The search asks which of 12 crystals that contain niobium has a maximum zone-centre phonon frequency without LO shift of 196 cm⁻¹, within 30 cm⁻¹. The maximum zone-centre phonon frequency without LO shift is calculated with SevenNet-l3i5 in SevenNet 0.13.0, one candidate at a time.

Earlier calculations supply the mean nearest-neighbour distance of the candidates, and the table below gathers these values.

```
candidate          mean nearest-neighbour distance (Å)
ZrNbPb2O6 (P4mm)                                2.1364
HfNb2V2N5 (I4mm)                                2.1043
NbSe2F (P4/mmm)                                 2.3029
TiNbMo (I4mm)                                   2.7461
Li2TaNbO6 (Fm-3m)                               2.1470
SrNb2C2 (P2/m)                                  2.2639
Na2TaNbO6 (R-3)                                 2.0862
KNb2BiO6 (P4/mmm)                               2.1993
Nb2C (CdI2 type)                                2.2084
Nb8Ag2O21 (C2/m)                                2.0007
TaNbMo2 (P2/m)                                  2.7710
NbMoSe4 (Cmmm)                                  2.5552
```

Since earlier results for crystals that contain niobium show that those with a larger mean nearest-neighbour distance mostly have a lower maximum zone-centre phonon frequency without LO shift, the mean nearest-neighbour distance served as a guide in choosing the next candidate.

The first candidate is NbMoSe4, which gives 260 cm⁻¹. To bring the value down, the search turns to TiNbMo, which has a larger mean nearest-neighbour distance of 2.7461 Å. Its result is 203 cm⁻¹. That result matches the target of 196 cm⁻¹, so this crystal is the one that was sought.